The task is to find the pressure at which the mean nearest-neighbour distance of OsO2 (rutile) reaches 1.950 Å, within 0.002 Å. Calculations with PBE in SIESTA 5.4.2 answer it. The search is limited to 0, 5, 10 and 15 GPa. Runs cannot be made at any other setting.

The first run is at 15 GPa. It gives 1.929 Å. The value so far is too low. It is known that pressure usually brings the atoms closer together. The next setting is therefore 10 GPa. It gives 1.939 Å. A straight line through the last two runs reaches the target at about 4.5 GPa. The nearest available setting is 5 GPa. It gives 1.950 Å. This lies within the tolerance. The search took three runs.